The question is at which pressure the lattice parameter c of PdPbS2 (Imma) reaches 4.0235 Å, within 0.0400 Å. Calculations with r2SCAN in VASP 6.6.1 answer it. The calculations cover only the settings 0, 2, 4 and 8 GPa.

The first run, at 2 GPa, gives 4.5311 Å.

The result so far is too high. Since pressure usually shortens the lattice parameters, the next setting is 8 GPa. It gives 4.0412 Å.

This lies close enough to the target of 4.0235 Å. The search stops after two runs.